Calculations with PBEsol in the unnamed code are used to find the biaxial strain in the (110) plane for which LaRu2Ge2 (I4/mmm) attains a maximum zone-centre phonon frequency without LO shift of 286.52 cm⁻¹, to within 0.60 cm⁻¹. The settings considered here are restricted to -2, -1, 0, +1 and +2 %.

Starting at +2 %, the calculation gives 282.92 cm⁻¹. The first calculation used the setting at one end of the range and gave a value below the target. The search was accordingly restricted to the remaining side, where +1 % yielded 285.54 cm⁻¹. The change was in the correct direction but insufficient. A run further on, at 0 %, yields 288.29 cm⁻¹. The target of 286.52 cm⁻¹ lies between the results for the neighbouring settings 0 % and +1 %, but neither result falls within the tolerance. The closest is +1 %, with 285.54 cm⁻¹. Linear interpolation between the two results places the target at about +0.6 %.